**Selecting a crystal with a set Drude plasma energy from elemental crystals**

Among 12 elemental crystals, the workflow seeks one with a Drude plasma energy within 0.10 eV of 10.53 eV, calculating the Drude plasma energy with LDA in SIESTA for one candidate at a time. The Fermi velocity of every candidate is known from earlier calculations and is listed below.

```
candidate,structure,mean Fermi velocity (×10⁵ m/s)
Ti,fcc,3.780
Pd,fcc,3.036
Pb,fcc,14.779
Mo,bcc,8.072
Bi,bcc,14.048
Ag,hcp,13.684
Tl,bcc,13.402
Sn,I4_1/amd,13.065
In,I4/mmm,15.402
Al,I4_1/amd,13.833
Tl,hcp,12.023
Si,I4_1/amd,12.572
```

In earlier results on elemental crystals, Fermi velocities and Drude plasma energies mostly rise together, a higher Fermi velocity going with a higher Drude plasma energy. The search relies on this.

1. The search starts with Ti, whose Drude plasma energy comes out as 6.36 eV.
2. To raise the result, Bi is tried, with a higher Fermi velocity of 14.048 ×10⁵ m/s. It gives 10.58 eV.

This crystal is the match, found after two runs.